This entry records a search over biaxial strain in the (11-20) plane for In2SbAs (R3m). The target is an in-plane stress of -0.7 GPa, within 0.1 GPa, and each run is a PET-OMat-S calculation in UPET. The available runs cover -1.6, -0.8, +0.8 and +1.6 % and nothing in between.

My first calculation is at +1.6 %. It gives 1.2 GPa. At this point the value was too high, and it is known that more stretching needs more tensile stress. Following that, I tried +0.8 %, which gave 0.7 GPa. By a linear estimate from the last two runs, the target lies near -1.44 %. I run the closest available setting, -1.6 %, and get -1.3 GPa. Drawing a straight line through the last two results puts the target at about -0.88 %. At -0.8 %, the nearest setting I can use, the result is -0.7 GPa. That is close enough, so no further runs were needed.